## Which share of P replaced by Sb yields the wanted density for Al3As2P (Imm2)

Runs with PET-MAD-S 1.6 in UPET search for the share of P replaced by Sb that brings the density of Al3As2P (Imm2) to 3.44 g/cm³, within 0.03 g/cm³. At 0, 25, 50, 75 and 100 % a run is possible, and at no other setting.

The first run, at 100 %, gives 3.90 g/cm³. Already at an end of the range, the first run gave a value that is too high. That leaves settings on one side only. Next is 75 %, which gives 3.77 g/cm³. A straight line through the last two runs reaches the target near 12 %. The nearest available setting is 0 %, which gives 3.28 g/cm³. The last two results, joined by a straight line, point to about 24 %. At 25 %, the closest setting, the value is 3.45 g/cm³. Here the search ends, since the result is within the tolerance.